### LiTaO3 (R3c): adjusting the share of Ta replaced by Nb to reach a set density

The task in this exercise is to find the share of Ta replaced by Nb that brings the density of LiTaO3 (R3c) to 4.497 g/cm³, to within 0.100 g/cm³, using PBE as implemented in VASP. Calculations are available only at the following settings: 0, 25, 50, 75 and 100 %.

At 75 %, the first result is 5.196 g/cm³. So far the value is above the target. A second point at 50 % gives 5.874 g/cm³. Reversing direction to 100 % gives 4.518 g/cm³. We have reached the target of 4.497 g/cm³ within the tolerance, so we stop.

Below, the runs just described are set out in the order they were performed.

```
share replaced (%)  density (g/cm³)
75                            5.196
50                            5.874
100                           4.518
```